The aim is to find the pressure at which Si2CO6 (C222) has a minimum direct gap of 6.27 eV, to within 0.02 eV. The runs use AM05 in SIESTA. The structures come from an earlier relaxation with PBEsol. Calculations can be done at 0, 2.5, 5 and 7.5 GPa and at no other setting.

Run one is at 0 GPa and yields 6.24 eV.
Too low on the first run, at the edge of the range. Only one direction is left to search. With 5 GPa, the result is 6.39 eV.
Since the target falls between 0 GPa and 5 GPa, we try 2.5 GPa, in between, and get 6.32 eV.
No setting meets the target. 0 GPa and 2.5 GPa are neighbours, and 6.27 eV lies between their results, but neither is within the tolerance. The closest is 0 GPa, at 6.24 eV. A straight line between the two reaches 6.27 eV at about 0.9 GPa.